# Searching films with (100) faces for a target electron affinity

We look for a crystal among 10 films with (100) faces with an electron affinity of 3.64 eV. A result within 0.07 eV counts. Each candidate is calculated on its own with PBEsol in Quantum ESPRESSO 7.5. The following table gives the band gap of every candidate, taken from earlier calculations.

```
candidate       crystal structure                     film  band gap (eV)
AlGa4As5(100)                 I-4                   18.0 Å          0.918
HgTe(100)             zinc blende                    9.2 Å          0.601
Ta2O5(100)                   Pmmn                    5.8 Å          2.347
CaMnO3(100)                  Pnma                    5.3 Å          0.783
ScNbO4(100)                Pmn2_1                    8.5 Å          2.515
AlGa2As2P(100)              I-4m2                    5.9 Å          0.180
Zr2SeO3(100)                    –  10 Å, Se at the surface          0.617
Ga2AsP(100)                 P-4m2                   17.7 Å          0.805
Ag2S(100)                    Cmcm                    9.3 Å          1.402
GaAl3N4(100)               Pmn2_1                    7.8 Å          2.473
```

I used a trend from earlier results for films with (100) faces. In these, a larger band gap mostly comes with a smaller electron affinity. The search begins with Ag2S(100). Its electron affinity is 4.21 eV. Since the result is too high, we look for a larger band gap. GaAl3N4(100) has 2.473 eV. Its result is 3.29 eV. A linear estimate from the last two results gives a band gap of about 2.066 eV. Ta2O5(100) is the closest of the remaining candidates, with 2.347 eV. It gives 3.78 eV. The closest result was Ta2O5(100)'s, at 3.78 eV. It is still outside the range where the wanted crystal should be. That range is 2.347 eV to 2.473 eV for the band gap, based on the results so far and the search rule. No untried candidate falls inside it, so the search ends here.